**Searching crystals that contain palladium for a target maximum zone-centre phonon frequency without LO shift**

The question here is which of 10 crystals that contain palladium has a maximum zone-centre phonon frequency without LO shift of 201.24 cm⁻¹, to within 9.00 cm⁻¹. We calculate the maximum zone-centre phonon frequency without LO shift for one candidate at a time with PET-OMAD-S in UPET. For every candidate, the mean atomic mass is known in advance and is listed below.

| candidate | mean atomic mass (u) |
|---|---|
| InAu2Pd (P3m1) | 153.8 |
| Pd3Sn (Cu3Au type) | 109.5 |
| PdWGe (P-62m) | 121.0 |
| Li2GaPd (F-43m) | 47.5 |
| BePd2 (I4/mmm) | 74.0 |
| PdPtGe2 (Pmc2_1) | 111.7 |
| Al2CuPd (P-3m1) | 56.0 |
| CaPd2Ge2 (I4/mmm) | 79.6 |
| PdSeS (Pca2_1) | 72.5 |
| Ga2Pd (antifluorite) | 82.0 |

Previous results for crystals that contain palladium point to a trend: a higher mean atomic mass mostly comes with a lower maximum zone-centre phonon frequency without LO shift. The search follows this trend.

The search begins with BePd2, giving 450.10 cm⁻¹. Too high, then, so we look for a higher mean atomic mass and pick InAu2Pd (153.8 u). The result is 205.81 cm⁻¹. This is the crystal in question, found after two runs.